Which of 10 crystals of space group R-3m has a Young's modulus of 78.3 GPa, within 10.0 GPa? To find out, we calculate the Young's modulus for one candidate after another with PET-OMAD-S in UPET.

We start from the mean nearest-neighbour distance of each candidate, which earlier calculations provide, as shown in the following table.

| candidate | mean nearest-neighbour distance (Å) |
|---|---|
| Hf3Si3N8 | 1.887 |
| K3Cu3As2 | 2.737 |
| Ti2VB6 | 1.930 |
| Al2Cu5Ag | 2.484 |
| K3Cu3P2 | 2.650 |
| Sc4AlN5 | 2.185 |
| Hf3Sn3N8 | 2.114 |
| AlInBi2 | 2.978 |
| Hf3Ge3N8 | 1.969 |
| CsInS2 | 2.846 |

Since earlier results for crystals of space group R-3m show that those with a larger mean nearest-neighbour distance mostly have a lower Young's modulus, we let the mean nearest-neighbour distance guide which candidate comes next.

For Hf3Ge3N8, the first candidate, the calculation yields 310.6 GPa. The target lies below this value. The next crystal should have a larger mean nearest-neighbour distance, and Al2Cu5Ag, at 2.484 Å, is chosen. Its result is 78.5 GPa. Since the result agrees with the target value, 78.3 GPa, within the tolerance, this is the crystal we wanted.